Finding the strain along [001] under uniaxial stress at which Ba2NbBiO6 (Pmm2) reaches a set band gap

Question: at which strain along [001] under uniaxial stress does the band gap of Ba2NbBiO6 (Pmm2) reach 1.28 eV, within 0.01 eV? I answer it with PBE calculations in CP2K. I did not relax the structures with the method used for these numbers. They were relaxed with PBEsol first. My calculations are restricted to -2, -1, 0, +1 and +2 %, so the answer has to come from those runs.

At 0 % the first run gives 1.26 eV. That is too low, and one run does not tell me which way to move, so I try -1 % next. It gives 1.24 eV. The linear estimate from the last two runs is about +1.0 %. Nearest setting available: +1 %. Result: 1.28 eV. Close enough to 1.28 eV. I stop the search after three runs.